## Screening crystals that contain gallium for elastic constant C12

Calculations with PET-OMAD-S in UPET 0.3.1 determine the elastic constant C12 of 11 crystals that contain gallium, one at a time, until one comes to 105 GPa, within 4 GPa.

For each candidate, the mean nearest-neighbour distance is known from earlier calculations:

```
candidate    structure  mean nearest-neighbour distance (Å)
Al2GaIn3Sb6       P3m1                                 2.72
Li4Ga2CdPd         R3m                                 2.59
AlGa5N6           P3m1                                 1.93
Ga7Sb6As           R3m                                 2.60
AlGaCo2        Heusler                                 2.45
Sc5GaP6         P4/mmm                                 2.61
Al3Ga3Sb5P        P3m1                                 2.58
Ga3AsN2          I-4m2                                 2.06
Li2AlGaSe4         I-4                                 2.43
GaIn3Cd2O8        R-3m                                 2.10
Al2GaPN2          P3m1                                 1.99
```

The choice among crystals that contain gallium is guided by earlier results. Within crystals that contain gallium, a larger mean nearest-neighbour distance mostly comes with a lower elastic constant C12. Li2AlGaSe4 comes first and gives an elastic constant C12 of 25 GPa. The result falls short of the target. AlGa5N6, whose mean nearest-neighbour distance is smaller at 1.93 Å, follows and gives 132 GPa. The last two results, joined by a straight line, point to a mean nearest-neighbour distance of about 2.06 Å. Ga3AsN2, at 2.06 Å, is the closest left and gives 104 GPa. The crystal matches the target of 105 GPa. The search ends after three runs.